This section asks which pressure gives RuO4 (C2/c) a minimum direct gap of 2.39 eV, within 0.01 eV, and answers it with SCAN calculations in VASP 6.6.1. All structures used here had first been relaxed with r2SCAN+D3(BJ). Calculations can be done at 0, 1.5, 3 and 6 GPa and at no other setting.

At 3 GPa, the first run gives 2.49 eV. Too high as it stands, the result leaves the direction open, so a second run is made at 6 GPa, giving 2.38 eV. With this value the target of 2.39 eV is met, and no further run is needed. An interpolation between runs puts the exact value of 2.39 eV at about 5.73 GPa.